We have 12 crystals that contain indium to choose from. We want one with a mean nearest-neighbour distance of 2.7147 Å, give or take 0.0200 Å. Each candidate is calculated in turn with PBE in VASP. Here is the mean atomic mass of each candidate. These values are already known.

```
candidate      structure  mean atomic mass (u)
InN             wurtzite                  64.4
AlGaIn2N4         P222_1                  47.8
InCd             WC type                 113.6
AlIn4As2P3           R3m                  72.9
Al3InSb4              Pm                  85.4
HfTiIn2Si2         P-3m1                  85.4
Y6GaInN8            C2/m                  51.9
AlInAu      half-Heusler                 112.9
ZrTiInN            P-6m2                  67.0
In4Ni               Ccce                 103.6
Sc7InN8             P2/m                  33.8
AlInSe3              R3c                  75.7
```

Earlier results for crystals that contain indium show that those with a higher mean atomic mass mostly have a larger mean nearest-neighbour distance. We use this to guide the choice.

We begin with AlGaIn2N4 and get 1.9963 Å. We are below the target. So we look for a higher mean atomic mass. AlInAu, at 112.9 u, gives 2.7570 Å. The result is too high. We move to a lower mean atomic mass and take In4Ni (103.6 u). It gives 2.7047 Å. That is close enough to 2.7147 Å. This crystal is the one we wanted.